# Which share of Tc replaced by Co gives Tc (hcp) the right mean nearest-neighbour distance

The question here is at which share of Tc replaced by Co the mean nearest-neighbour distance of Tc (hcp) reaches 2.71 Å, within 0.01 Å. We'll answer it with PBE calculations in VASP. Keep in mind that the choices are 0, 25, 50, 75 and 100 %. We can't do a run at any other setting.

First try: 100 %, which gives 2.47 Å.

Too low on the first try, and that was at the end of the range, so there is nothing further in that direction. We go to 75 %, which comes out at 2.49 Å.

That moved us toward the target but not all the way, so we push on to 25 %. It gives 2.61 Å.

The last step went the right way but not far enough, so we go further, to 0 %. That gives 2.71 Å.

That's within the tolerance of the target, so we can stop here.